## Selecting from crystals that contain aluminium by longitudinal speed of sound

We search 14 crystals that contain aluminium for a longitudinal speed of sound of 3.931 km/s, within 0.200 km/s, calculating one candidate at a time with PET-MAD-S 1.6+D3(BJ) in UPET 0.3.1.

From earlier calculations, the volume per atom of each candidate is already known, and the values are listed below.

| candidate | structure | volume per atom (Å³) |
|---|---|---|
| VAlC2 | R3m | 11.6 |
| Al4As3P | Pmm2 | 22.0 |
| Al2Ga3InN6 | P1 | 11.6 |
| Al4SbAsP2 | Pmm2 | 22.8 |
| Al2GaBN4 | I-42m | 9.2 |
| AlIn4As5 | R3m | 26.9 |
| Sc2Al2GaN5 | R-3m | 9.5 |
| Al4GaAs5 | Imm2 | 22.6 |
| Sc2AlN3 | P-3m1 | 10.1 |
| AlGa3In2As5P | P1 | 23.8 |
| Al2GaIn2Sb5 | Imm2 | 30.9 |
| Al3GaAs3P | R3m | 21.9 |
| AlSb | zinc blende | 29.1 |
| Al5As3P2 | I-4m2 | 21.6 |

Earlier results for crystals that contain aluminium show that those with a larger volume per atom mostly have a lower longitudinal speed of sound, and we use this to guide the choice of the next candidate. Beginning with Sc2Al2GaN5, we find a longitudinal speed of sound of 9.735 km/s. That is too high, so the next candidate should have a larger volume per atom: AlSb, with 29.1 Å³, which gives 4.534 km/s. The value is too high. A larger volume per atom should help, so we take Al2GaIn2Sb5, whose volume per atom is 30.9 Å³, and obtain 3.942 km/s. That is the answer: Al2GaIn2Sb5, with a value of 3.942 km/s, meets the target of 3.931 km/s, found after three runs.